We sought, among 9 crystals that contain tin, a crystal with a volume per atom of 7.4 Å³ to within 0.7 Å³. Candidates were calculated one after another with PET-OMAD-S+D3(BJ) using UPET 0.3.1.

The known values of the mean atomic mass for the candidates are given in the following table.

| candidate | mean atomic mass (u) |
|---|---|
| SnO2 (Pbca) | 50 |
| HfSnO4 (F-43m) | 60 |
| SnO2 (P6_222) | 50 |
| MgZn3Si2Sn2N8 (C2) | 39 |
| CsRbSn2Cl6 (P4/mmm) | 67 |
| GeSn5C6 (P31m) | 62 |
| Mg4SiSn3N8 (P3m1) | 37 |
| SnC7 (P-43m) | 25 |
| Si7SnC8 (Pm) | 26 |

Earlier results establish a tendency within crystals that contain tin: those with a higher mean atomic mass mostly have a larger volume per atom. The candidates were chosen with this in mind.

1. The calculation for SnO2 (P6_222), taken first, gives 22.1 Å³.
2. As the result exceeds the target, we turned to a crystal with a lower mean atomic mass, namely Si7SnC8 (26 u), which yields 10.8 Å³.
3. With the value above the target, the search moved to SnC7, a crystal with a lower mean atomic mass (25 u), which gives 7.9 Å³.

This agrees with the target of 7.4 Å³ within the tolerance, so this crystal is the one sought, identified after three runs.